Question: which of 12 crystals that contain nitrogen has an elastic constant C44 of 97 GPa, within 5 GPa? The elastic constant C44 is calculated with SevenNet-l3i5 in SevenNet, one candidate at a time. Table: formation energy for each candidate, from earlier calculations.

| candidate | formation energy (eV/atom) |
|---|---|
| TiMo3CN3 (P3m1) | -0.6172 |
| AlBN2 (R3m) | -0.9599 |
| Al2Ga4P3N3 (P3m1) | -0.3500 |
| ZrGeN2 (R-3m) | -0.4142 |
| Al2GaB2N5 (R3m) | -0.8139 |
| Ta3V3C2N (P3) | -0.6181 |
| HfTi4N5 (R-3m) | -1.7645 |
| ZrTaNb2N4 (P3m1) | -1.2518 |
| GaCu2IN2 (I-4m2) | 0.3271 |
| NbMo3CN3 (P3m1) | -0.4436 |
| YAl2GaN4 (P-42m) | -1.0341 |
| Zr2HfN3 (P-3m1) | -1.7546 |

In earlier results for crystals that contain nitrogen, formation energies and elastic constants C44 mostly move in opposite directions. A higher formation energy thus suggests a lower elastic constant C44.

For ZrGeN2, the first candidate, the elastic constant C44 is 4 GPa. The value falls short of the target, so the choice moves to a lower formation energy. Zr2HfN3 (-1.7546 eV/atom) gives 146 GPa. Drawing a straight line through the last two results gives a formation energy of about -1.2921 eV/atom. The closest remaining crystal is ZrTaNb2N4, at -1.2518 eV/atom, with 147 GPa. Against the rule of thumb, the result for ZrTaNb2N4 lies further from the target. Formation energy alone does not decide the outcome, and the search goes on. Since the value is too high, the next candidate has a higher formation energy: Ta3V3C2N, with -0.6181 eV/atom. Result: 93 GPa. With 93 GPa, Ta3V3C2N meets the target. The search took four runs.